The aim is to find the biaxial strain in the (001) plane at which the mean nearest-neighbour distance of ZrTi3N4 (Cmmm) equals 2.145 Å to within 0.002 Å. Calculations were performed with PET-MAD-S 1.6 in UPET 0.3.1. Within this data set, the setting takes the values -1.6, -0.8, 0, +0.8 and +1.6 % only.

The initial calculation at +0.8 % yields 2.152 Å. Because stretching a crystal usually moves its atoms apart and the present value is too high, setting 0 % was taken next. It gave 2.146 Å. This meets the target within the tolerance, so the search terminates.